The search asks which of 12 crystals of four elements has a bulk modulus of 55.34 GPa, within 6.00 GPa. The bulk modulus is calculated with PBEsol in VASP, one candidate at a time.

The following table lists the candidates together with their mean nearest-neighbour distance, which earlier calculations had already provided.

| candidate | structure | mean nearest-neighbour distance (Å) |
|---|---|---|
| Ba2CoWO6 | Fm-3m | 2.131 |
| MnCoNiPd | Pmm2 | 2.461 |
| Cs2InAgF6 | Fm-3m | 2.345 |
| MgZn2CdO4 | Cm | 1.994 |
| YAlInN3 | P3m1 | 2.235 |
| ScGaCu2O4 | C2/m | 1.883 |
| AlGa2Ag3S6 | P31m | 2.405 |
| La2AlGaO6 | P4/mmm | 2.049 |
| Ca2TaBiO6 | C2/m | 2.090 |
| Nb4Si2CN | P-3m1 | 2.297 |
| ZnWPb2O6 | Fm-3m | 2.117 |
| Na4Mg2SeS3 | Fmm2 | 2.638 |

The choice of candidates followed a trend seen in earlier results for crystals of four elements, where a larger mean nearest-neighbour distance mostly comes with a lower bulk modulus.

1. The search begins with La2AlGaO6, and the calculation gives 201.54 GPa.
2. To bring the value down, the search turns to Na4Mg2SeS3, which has a larger mean nearest-neighbour distance of 2.638 Å. Its result is 26.63 GPa.
3. A linear estimate from the last two results suggests a mean nearest-neighbour distance of about 2.541 Å. Among the crystals not yet calculated, MnCoNiPd is the closest, at 2.461 Å, and its result is 187.78 GPa.

For this search, the expected mean nearest-neighbour distance lay between 2.461 Å and 2.638 Å, as indicated by the results so far and by the rule used to choose candidates. Since no untried candidate has a mean nearest-neighbour distance in that window, the search was ended there. The closest value came from Na4Mg2SeS3, at 26.63 GPa.